The aim is to find the share of Ti replaced by Zr at which TiO2 (I4_1/amd) has a lattice parameter a of 3.8530 Å, to within 0.0100 Å. Runs are made with PBEsol in VASP 6.6.1. Only the following settings can be run: 0, 25, 50, 75 and 100 %.

Run 1 is at 0 %. It gives 3.7734 Å. First run: extreme setting, value too low. Only the settings on one side remain, so 25 % comes next. Result: 3.8252 Å. A linear estimate through the two latest runs points to about 38 %. Taking the nearest setting, 50 %, we obtain 3.8871 Å. Result: no setting found. Between 25 % and 50 % there is no further setting to try, and the target 3.8530 Å lies between their results without either being within the tolerance. Closest: 25 %, 3.8252 Å. Estimated crossing by a straight line: about 36 %.